Finding the strain along [1-100] under uniaxial stress at which Li2HCl (R-3m) reaches a target minimum direct gap

At which strain along [1-100] under uniaxial stress does the minimum direct gap of Li2HCl (R-3m) come to 3.759 eV, within 0.009 eV? This was determined from PBEsol calculations in the unnamed code. Only the settings 0, +1, +2 and +3 % are accessible in the present set of runs.

Our initial setting of 0 % gives 3.889 eV.

+1 % was tried next, because the first run, made at the end of the range of settings, gave a value that was too high and left candidates on one side only. It gave 3.829 eV.

Linear estimation from the last two results places the target near +2.2 %, so we ran +2 %, which yields 3.776 eV.

The last step went in the right direction but not far enough, so we continued to +3 %, which gives 3.733 eV.

The search ended without a match. Although the target of 3.759 eV falls between the results for +2 % and +3 %, which are adjacent settings, both lie outside the tolerance. Of the two, +2 % comes closest (3.776 eV). A straight line between them reaches the target at roughly +2.4 %.